We searched for the biaxial strain in the (001) plane at which InHgAsS3 (Cc) had a volume per atom of 26.641 Å³, allowing a deviation of 0.020 Å³. All runs used PBE in CP2K. We could only run calculations at -0.75, 0, +0.75 and +1.5 %, so we limited the search to these settings.

As a starting point we chose -0.75 %. The result was 26.438 Å³. At this point the value was too low. We knew that stretching a crystal usually gives it more volume, so we chose 0 % as the next setting, on the side that this pointed to. It gave 26.553 Å³.

The last two runs defined a straight line, which met the target at about +0.57 %. We chose +0.75 % as the nearest setting, and it gave 26.643 Å³. That was close enough, and the search ended here.